Finding the pressure that gives NiRuSi4 (R-3m) a chosen volume per atom

We want the pressure at which NiRuSi4 (R-3m) has a volume per atom of 13.43 Å³, within 0.02 Å³. To find it, runs are made with PBEsol in VASP 6.6.1. The choice of settings is limited to 0, 1.5, 3, 4.5 and 6 GPa, and no further values can be calculated.

We begin at 1.5 GPa, which gives 13.78 Å³. So far the result is too high. Given that pressure lowers the volume per atom, the setting on the side indicated is 3 GPa, and it yields 13.66 Å³.

From the last two runs, a linear estimate places the target near 5.9 GPa. The run at 6 GPa, the nearest available, yields 13.44 Å³. That is close enough to the target to count, and the search ends here.